**Pressure and the density of W3Mo5N8 (P-3m1)**

Calculations with CHGNet 0.3.0 in the chgnet package show at which pressure the density of W3Mo5N8 (P-3m1) comes to 11.92 g/cm³, within 0.02 g/cm³. We can compute results at 0, 3, 6 and 12 GPa, and at no other setting.

First, a run at 3 GPa. It gives 11.62 g/cm³. The current result is too low. Because pressure raises the density, the search turned to 6 GPa, which gave 11.74 g/cm³. A straight line through the last two runs reaches the target at about 10.5 GPa. The nearest available setting is 12 GPa. It gives 11.92 g/cm³. This meets the target of 11.92 g/cm³ within the tolerance. The search ends after three runs.